**Matching a target maximum zone-centre phonon frequency without LO shift within crystals of space group Cm**

Using MACE-MPA-0 in MACE, we calculate the maximum zone-centre phonon frequency without LO shift of 11 crystals of space group Cm one by one until one comes within 20.0 cm⁻¹ of 684.5 cm⁻¹. We start from the volume per atom of the candidates, which earlier calculations have already provided.

```
candidate    volume per atom (Å³)
YAl3Ga2N6                    12.0
MgZn5O6                      12.4
AlInO3                       11.7
Al2GaIn3N6                   13.3
Y2ScBN4                      17.6
Co2Pt5IrSi8                  14.3
Co2Pt5RuSi8                  14.3
Ga4SbAsP2                    23.6
Ge7C                         20.2
GaInBSb3                     27.3
B3AsPN                       10.6
```

To choose among the candidates, we lean on earlier results for crystals of space group Cm. In those, a larger volume per atom mostly came with a lower maximum zone-centre phonon frequency without LO shift.

1. The first candidate, MgZn5O6, gives 539.4 cm⁻¹.
2. That is too low, so we pick a crystal with a smaller volume per atom next: B3AsPN, whose volume per atom is 10.6 Å³. It gives 814.0 cm⁻¹.
3. A linear estimate based on the last two results lands at a volume per atom of about 11.4 Å³. The nearest remaining candidate, AlInO3 (11.7 Å³), gives 690.5 cm⁻¹.

The result falls inside the tolerance, so this crystal is the one we were after.